**LaAl2BiO6 (P4_2/mcm): locating the biaxial strain in the (001) plane that yields a chosen volume per atom**

Target for this series: a volume per atom of 10.655 Å³ for LaAl2BiO6 (P4_2/mcm), within 0.020 Å³, by adjusting the biaxial strain in the (001) plane. Calculations are done with r2SCAN+D3(BJ) in VASP. No settings other than -3, -2, -1 and 0 % could be computed in this series.

At -3 %, the result was 10.301 Å³. Since the value so far is too low and stretching a crystal usually gives it more volume, the search continued with -2 %. This run gave 10.416 Å³. A linear estimate from the last two results places the target near +0.1 %. The run at 0 %, the closest setting available, gave 10.660 Å³. The result agrees with the target of 10.655 Å³ within the tolerance, so no further runs are needed. The search took three runs.